The band gap of YScAl2O6 (P-3m1) as a function of pressure

The aim is to find the pressure that brings the band gap of YScAl2O6 (P-3m1) to 3.860 eV, within 0.020 eV. Each run is a PBEsol calculation in FLEUR. These calculations start from structures that had already been relaxed with PBE. For reference, the available settings are 0, 2.5, 5 and 10 GPa, and no others.

We begin at 0 GPa, which gives 3.696 eV. Since the first run already used the outermost setting and fell short, only one side of the range is left to try. With 2.5 GPa, the value comes out at 3.781 eV. A straight line through the last two runs reaches the target at about 4.8 GPa. The nearest available setting is 5 GPa, which gives 3.861 eV. This falls within the tolerance, so the search is complete.